## GaSb (zinc blende): finding the share of Ga replaced by In that gives a chosen shear modulus

I looked for the share of Ga replaced by In at which GaSb (zinc blende) has a shear modulus of 20.4 GPa, allowing 0.5 GPa either way, and used PBEsol in VASP 6.6.1 for every run. Runs can be done at 0, 25, 50, 75 and 100 % and at no other setting.

I started at 75 %, which gave 22.2 GPa. The result lies above the target, but one run says nothing about the direction, so I added a run at 50 %. That gave 24.2 GPa. A linear estimate from the last two runs points to about 98 %. I used 100 %, the closest available setting, and it gave 20.3 GPa. Since this lies within the tolerance, no further runs were needed. The search took three runs in total.